The question here is at which biaxial strain in the (0001) plane the minimum direct gap of LaYCl6 (P-6) reaches 3.971 eV, within 0.007 eV. I answered it with PBEsol calculations in GPAW. I could run the calculations only at the following settings: 0, +1, +2 and +3 %.

The starting point was 0 %, where the value came out as 4.024 eV. Since the first result, taken at the outermost setting, was too high, only one direction was left to explore. The next run used +2 % and returned 3.926 eV.

A linear estimate from the last two results puts the target near +1.1 %. I used the closest available setting, +1 %, which gave 3.974 eV. With this value inside the tolerance, I ended the search, having made three runs.